At which pressure does the mean nearest-neighbour distance of Lu2Ge2O5 (P-3m1) reach 2.2440 Å, within 0.0010 Å? I answer this with PBE calculations in VASP. In this workflow I am limited to the settings 0, 1.5, 3, 4.5 and 6 GPa.

The first run, at 0 GPa, gives 2.2721 Å.
The value so far is too high. Since pressure usually brings the atoms closer together, I moved to 3 GPa, which gave 2.2571 Å.
From the last two runs, a linear estimate gives roughly 5.6 GPa. I use 6 GPa, as close as the settings allow, and get 2.2437 Å.
That is within the tolerance, so the search stops here.